## Finding the pressure at which LiF (rock salt) reaches a given Debye temperature

Question: which pressure gives LiF (rock salt) a Debye temperature of 901 K, to within 10 K? Runs with Quantum ESPRESSO at the PBE level settle it. No setting other than 0, 5, 10, 15 and 20 GPa can be run.

The run at 0 GPa comes first and gives 692 K. With the first run at an extreme setting and its value too low, the search can only continue to one side. 5 GPa gives 763 K. A linear estimate from the last two runs puts the target at about 14.7 GPa, so we run the closest setting, 15 GPa, and get 862 K. From a straight line through the last two runs, the estimate is 18.9 GPa. The run at 20 GPa, nearest to it, gives 902 K. That is within tolerance, so no further run is needed. The search took four runs.

The full sequence of runs is given below.

| pressure (GPa) | elastic Debye temperature (K) |
|---|---|
| 0 | 692 |
| 5 | 763 |
| 15 | 862 |
| 20 | 902 |